This search goes through 8 crystals of space group Amm2 to find one with a mean nearest-neighbour distance of 2.157 Å, within 0.020 Å. Candidates are calculated one by one with PW91, using VASP.

Below, the candidates are listed together with their mean atomic mass, which is known beforehand.

```
candidate	mean atomic mass (u)
BaTiO3	46.64
Zr3Ru2WSi3	82.66
KTaO3	53.61
Sn7C	105.37
KHf2BiO6	70.11
NbWSi3Ge	72.27
Pb7C	182.80
Ge7C	65.05
```

The choice is guided by earlier results for crystals of space group Amm2. In these, the crystals with a higher mean atomic mass mostly also have a larger mean nearest-neighbour distance. We start with NbWSi3Ge, which gives 2.676 Å. Too high. Following the rule of thumb, we pick BaTiO3, with a lower mean atomic mass of 46.64 u. The result is 2.072 Å. Linear estimate: a mean atomic mass of about 50.25 u. Nearest candidate left: KTaO3, with 53.61 u. Result: 2.173 Å. The result lies within the tolerance around the target, which makes this crystal the answer to the search.